At which shear strain between [001] and [110] does the isotopically pure lattice thermal conductivity at 300 K of MgF2 (rutile) reach 22.43 W/(m K), within 0.05 W/(m K)? Answered by PET-MAD-S 1.6 calculations in UPET 0.3.1. Choice of setting is restricted to 0, +1.5, +3 and +4.5 %.

The first setting, +4.5 %, gives 21.48 W/(m K). Too low at the first run, which used the outermost setting. The next run therefore uses +1.5 % and gives 22.27 W/(m K). The last step helped but fell short, so 0 % is next, giving 22.45 W/(m K). This lies within tolerance. No further runs are needed.